The question was what shear strain between [11-20] and [0001] brings the Fermi velocity of TiTaC2 (R-3m) to 6.720 ×10⁵ m/s, give or take 0.007 ×10⁵ m/s. I searched for the answer with PBEsol in VASP. Of all the settings, only 0, +1.8, +3.6 and +5.4 % are open to me for runs.

At 0 %, the first result was 6.799 ×10⁵ m/s. The value from my first run was too high, and that run had used the last setting available in that direction. That left one side only, so I tried +1.8 % and got 6.770 ×10⁵ m/s.

From a linear estimate based on the last two results, the target should lie near +4.9 %. I ran the closest available setting, +5.4 %, and got 6.666 ×10⁵ m/s. A linear estimate from the two latest runs gives about +3.5 %. The nearest available setting is +3.6 %, and there the result was 6.718 ×10⁵ m/s. Close enough to the target, so I stopped here.